The question is at which strain along [001] under uniaxial stress the mean nearest-neighbour distance of Ca3SbN (Pm-3m) reaches 2.6023 Å, within 0.0005 Å. This is answered by calculations with PET-OMAD-S in UPET. The available settings are limited to -1.6, -0.8, 0, +0.8 and +1.6 %.

The initial run was done at 0 % and yields 2.5998 Å. The value so far is too low. Since stretching a crystal usually moves its atoms apart, the next run uses +0.8 %, which gives 2.6010 Å. From a straight line through the two most recent results, the target should be met near +1.67 %. The run was made at +1.6 %, the nearest possible setting, giving 2.6023 Å. The run at +1.6 % gives 2.6023 Å, which is within the tolerance. The search is therefore complete after three runs.